Which of 12 crystals that contain indium has a density of states near the Fermi level of 0.047 states/eV per atom within 0.010 states/eV per atom? Candidates calculated in turn with r2SCAN using GPAW. Candidates with their mean nearest-neighbour distance, as calculated before:

\begin{tabular}{lrr}
\hline
candidate & structure & mean nearest-neighbour distance (Å) \\
\hline
InCu6Bi & Pmm2 & 2.59 \\
Ca2LiIn & Heusler & 3.34 \\
In2TeO2 & I4/mmm & 2.42 \\
InBP2 & P3m1 & 2.13 \\
LiIn & CsCl type & 2.92 \\
Li2InPb & Heusler & 3.00 \\
InCuAg2 & P3m1 & 2.75 \\
HfIn & CsCl type & 3.04 \\
MnInCu2 & Heusler & 2.67 \\
LiInAg2 & Heusler & 2.85 \\
InSnTe2 & P4/mmm & 3.13 \\
InAgAu2Sn4 & P2/m & 2.83 \\
\hline
\end{tabular}

Earlier results for crystals that contain indium show that a larger mean nearest-neighbour distance mostly goes with a higher density of states near the Fermi level. This guides the choice of candidates here.

Began with LiInAg2, which gives 0.266 states/eV per atom.

Too high, so the search moves to a smaller mean nearest-neighbour distance. InCu6Bi, with 2.59 Å, gives 0.264 states/eV per atom.

Above target, so smaller mean nearest-neighbour distance next: In2TeO2, mean nearest-neighbour distance 2.42 Å, gives 0.179 states/eV per atom.

Linear estimate puts the mean nearest-neighbour distance at about 2.16 Å, so InBP2 (2.13 Å) is next. It gives 0.046 states/eV per atom.

This is the crystal sought. Search closed.